Which of 11 crystals of space group P6/mmm has a density of 5.5 g/cm³, within 0.3 g/cm³? We answer this by calculating candidates one by one with PBE in the unnamed code.

The following table gives the known mean atomic mass for every candidate.

```json
[
  {"candidate": "FeSi", "mean atomic mass (u)": 42.0},
  {"candidate": "Re", "mean atomic mass (u)": 186.2},
  {"candidate": "Zr3SiF2", "mean atomic mass (u)": 56.6},
  {"candidate": "Ru4B", "mean atomic mass (u)": 83.0},
  {"candidate": "ZrHfSe3", "mean atomic mass (u)": 101.3},
  {"candidate": "Gd3Ru", "mean atomic mass (u)": 143.2},
  {"candidate": "MgSe3", "mean atomic mass (u)": 65.3},
  {"candidate": "Be4Pt2Os", "mean atomic mass (u)": 88.1},
  {"candidate": "Al2GaSb3", "mean atomic mass (u)": 81.5},
  {"candidate": "BeB", "mean atomic mass (u)": 9.9},
  {"candidate": "WC2", "mean atomic mass (u)": 69.3}
]
```

Earlier results help here. Among crystals of space group P6/mmm, those whose mean atomic mass is higher mostly have a density that is higher, and this guides the choice.

We begin with Re, which gives 20.3 g/cm³. This is too high, so we turn to a crystal with a lower mean atomic mass: FeSi, with 42.0 u. It gives 5.4 g/cm³. This is the crystal we wanted, and the search ended after two runs.